### Determination of the biaxial strain in the (100) plane required for a given volume per atom of Nb3Al7Ru2 (Fmmm)

Calculations with PBEsol, carried out in VASP 6.6.1, are used to find the biaxial strain in the (100) plane at which Nb3Al7Ru2 (Fmmm) has a volume per atom of 15.09 Å³, to within 0.01 Å³. At settings other than -1.5, -1, -0.5 and 0 %, no runs could be done.

Starting at 0 %, one obtains 15.29 Å³. It is known that stretching a crystal usually gives it more volume. With the current value too high, the search therefore moves to −1 %, where the result is 15.10 Å³. With this value the tolerance is met, and the search is complete.